### Searching crystals that contain antimony for a target shear modulus

We search 9 crystals that contain antimony for one with a shear modulus of 34 GPa to within 1 GPa, running PBE calculations in VASP 6.6.1 one candidate at a time. Earlier work has given us the mean nearest-neighbour distance for all candidates, shown in the following table.

| candidate | structure | mean nearest-neighbour distance (Å) |
|---|---|---|
| K3Sb | P6_3/mmc | 3.5679 |
| AlGa4SbAs4 | Imm2 | 2.5155 |
| InSb | wurtzite | 2.8705 |
| GaIn2SbAs2 | P-3m1 | 2.8344 |
| BiSb | NiAs type | 3.2189 |
| Ga3InSb4 | P-43m | 2.7251 |
| GaIn3SbP3 | R3m | 2.5290 |
| Al2SbP | P3m1 | 2.4706 |
| Al3Ga2Sb2As3 | Cm | 2.5214 |

Earlier results give us a hint for crystals that contain antimony. Those whose mean nearest-neighbour distance is larger mostly have a shear modulus that is lower, so we pick candidates with that in mind. The first candidate is K3Sb, with a shear modulus of 6 GPa. That is too low, so the next candidate should have a smaller mean nearest-neighbour distance: GaIn3SbP3, with 2.5290 Å. It gives 29 GPa. Since the result is below the target, we pick a crystal with a smaller mean nearest-neighbour distance, namely Al2SbP (2.4706 Å). It gives 35 GPa. With this result within the tolerance, we have found our crystal after three runs in total.